We search 13 crystals that contain oxygen for a crystal with a Debye temperature of 398 K, accepting deviations up to 20 K. Each candidate is calculated separately with r2SCAN in the unnamed code.

The candidates are listed below together with their mean atomic mass, which is known beforehand.

```
candidate	mean atomic mass (u)
LiAlO2 (P4_12_12)	16.5
MgO (wurtzite)	20.2
Sc2ZnO4 (spinel)	31.3
TcO3 (ReO3 type)	36.2
ZnCdSnO4 (Pmma)	51.5
CaLa2MnO6 (R-3)	46.9
BaSrCa2Sb2O (Imm2)	80.7
Sr3TaGa3Si2O14 (P321)	40.6
ScGaCu2O4 (P-3m1)	38.2
K2O (antifluorite)	31.4
ScSbO4 (I-4)	38.5
AlGaIn2O6 (R3)	42.2
TiSi3O8 (P2/m)	21.7
```

Earlier results for crystals that contain oxygen show that those with a higher mean atomic mass mostly have a lower Debye temperature, and this guides the choice of the next candidate.

We begin with TiSi3O8, and the calculation gives 1081 K. The result is above the target, so we continue with BaSrCa2Sb2O, a candidate with a higher mean atomic mass (80.7 u), and obtain 251 K. To raise the value toward the target, a crystal with a lower mean atomic mass is chosen next: ZnCdSnO4, at 51.5 u, which gives 406 K. That agrees with the target of 398 K closely enough, so this is the crystal in question, and the search stops.